Goal: find the strain along [100] under uniaxial stress at which the volume per atom of Sb2Se2O (P4/nmm) reaches 22.011 Å³, within 0.003 Å³. We run PBE+D4 calculations in CP2K. The setup allows runs at -3, -2, -1 and 0 % and at no other settings.

First run at -2 %: 22.017 Å³. We know that stretching a crystal usually gives it more volume. With the value too high, the next setting is -3 %, and it returns 22.010 Å³. That lies close enough to 22.011 Å³, and the search ends after two runs. Between the runs, interpolation places exactly 22.011 Å³ at roughly -2.86 %.